Tuning the volume per atom of Al (fcc) by biaxial strain in the (110) plane

I want to know at what biaxial strain in the (110) plane the volume per atom of Al (fcc) comes to 15.753 Å³, within 0.020 Å³, and I determine this from PBEsol calculations run in GPAW. For this check, calculations are possible at -3.6, -2.4, -1.2 and 0 % only, and I cannot add intermediate settings.

My first setting was −2.4 %, which gives 15.922 Å³.

It is known that stretching a crystal usually gives it more volume. The value I have is too high, so I stepped to −3.6 % on the appropriate side and obtained 15.762 Å³. That is within tolerance, so I stopped there.